The task is to find the biaxial strain in the (001) plane at which TaCoW2 (F-43m) has a mean nearest-neighbour distance of 2.715 Å, within 0.001 Å. The calculations are carried out with PBEsol in VASP. The runs are restricted to 0, +1, +2 and +3 %, and no other settings can be used.

A first run at 0 % yields 2.688 Å. At this stage the value is too low. We know that stretching a crystal usually moves its atoms apart, so we move to +1 % and obtain 2.696 Å.

A straight line through the last two runs reaches the target at about +3.4 %. The nearest available setting is +3 %, which gives 2.715 Å. That is within the tolerance, so the search finishes after three runs.

The following table gathers the runs described above, listed in the order they were done.

```
strain (%)  mean nearest-neighbour distance (Å)
0                                         2.688
1                                         2.696
3                                         2.715
```